Calculations with PBE in SIESTA 5.4.2 are used to find out at which strain along [0001] under uniaxial stress the maximum atomic spin moment of Mn3CrGe4 (R3) equals 2.16 μB, within 0.01 μB. Only the following settings are available for runs: -3.6, -2.4, -1.2 and 0 %.

The run at 0 % comes first and gives 2.25 μB.

The result at the extreme setting exceeds the target, which leaves settings on a single side. Of these, -1.2 % is the next to run, and it returns 2.24 μB.

The change was in the right direction but too small. Going further, to -2.4 %, we find 2.20 μB.

Drawing a straight line through the last two results, we expect the target near -3.6 %. We run at -3.6 %, the closest setting available, and obtain 2.16 μB.

The result at -3.6 %, 2.16 μB, is close enough to 2.16 μB, and we stop after four runs.